The aim is to find the strain along [100] under uniaxial stress that brings the uniaxial stress of Mn2AlB2 (Cmmm) to 3.2 GPa, to within 0.4 GPa. Calculations use CHGNet 0.3.0 in the chgnet package. Only the settings -2.4, -1.2, +1.2 and +2.4 % are available for runs.

The first run, at +1.2 %, gives 1.7 GPa.

The value so far is too low. Since more stretching needs more tensile stress, the next run uses +2.4 %, which gives 3.3 GPa.

That is close enough to the target of 3.2 GPa, and the search stops here.

Between the runs, an interpolation puts exactly 3.2 GPa at about +2.33 %.